Which of the crystals of space group P-3m1 has the wanted elastic constant C33?

I have 14 crystals of space group P-3m1 to choose from and want one with an elastic constant C33 of 81 GPa, within 10 GPa. The elastic constant C33 is calculated with PET-OMAD-S in UPET 0.3.1, candidate by candidate. The table shows the volume per atom of the candidates, taken from earlier calculations.

<table>
<tr><th>candidate</th><th>volume per atom (Å³)</th></tr>
<tr><td>NbAl2Ru3</td><td>13.9</td></tr>
<tr><td>CaPb2Bi2</td><td>34.6</td></tr>
<tr><td>YSc5N6</td><td>11.6</td></tr>
<tr><td>Ti2VC2N</td><td>9.3</td></tr>
<tr><td>Sn6SeS5</td><td>24.0</td></tr>
<tr><td>Ge2Pb</td><td>28.6</td></tr>
<tr><td>Ti2MoN3</td><td>9.5</td></tr>
<tr><td>Zr2Nb4C3</td><td>14.7</td></tr>
<tr><td>TiAl2Ru3</td><td>13.5</td></tr>
<tr><td>Y3Mg2Sn</td><td>25.7</td></tr>
<tr><td>YNbBe2Ge2</td><td>15.2</td></tr>
<tr><td>Zr2NbC2N</td><td>11.8</td></tr>
<tr><td>CaHg2Bi2</td><td>29.5</td></tr>
<tr><td>CaAl2Ga2</td><td>21.8</td></tr>
</table>

Among crystals of space group P-3m1, a larger volume per atom mostly goes with a lower elastic constant C33, as earlier results show. This tells me which candidate to try.

My first calculation is for Zr2NbC2N, and it gives 416 GPa. That is too high, so I turn to a crystal with a larger volume per atom: Ge2Pb, whose volume per atom is 28.6 Å³. It gives 87 GPa. So this is the crystal the search was after, and I stop here.